The search covers 12 crystals that contain aluminium, with a target formation energy of -0.437 eV/atom and a tolerance of 0.100 eV/atom. The formation energy of one candidate at a time is calculated with PBEsol in GPAW. Previously calculated values of mean nearest-neighbour distance are as follows.

\begin{tabular}{lrr}
\hline
candidate & structure & mean nearest-neighbour distance (Å) \\
\hline
AlGa5N6 & P31m & 1.9387 \\
Al5InP6 & Cm & 2.3779 \\
Al2CuAg & P3m1 & 2.6284 \\
AlInCO & P6\_3mc & 1.9815 \\
ScZr2Hf2AlN2 & P3m1 & 2.4473 \\
Al3InCd2Se8 & C2 & 2.4536 \\
Al4As3P & Pm-3m & 2.6018 \\
Na4AlGaNi2F14 & C2/m & 1.9717 \\
Ti6AlInC2 & P4/mmm & 2.2557 \\
Sr2TaAlO6 & Fm-3m & 2.0879 \\
Zr2ZnAl2Ni & C2/m & 2.5556 \\
Al2Ga2BiSb3 & Pmm2 & 2.6653 \\
\hline
\end{tabular}

Among crystals that contain aluminium, those with a larger mean nearest-neighbour distance have mostly had a higher formation energy in earlier results, and the search uses this as a guide.

The calculation for Al2Ga2BiSb3, chosen first, gives a formation energy of -0.072 eV/atom. The value lies above the target, so Zr2ZnAl2Ni, whose mean nearest-neighbour distance is smaller at 2.5556 Å, is calculated next. It gives -0.438 eV/atom. The search ends here, since this crystal meets the target within the tolerance.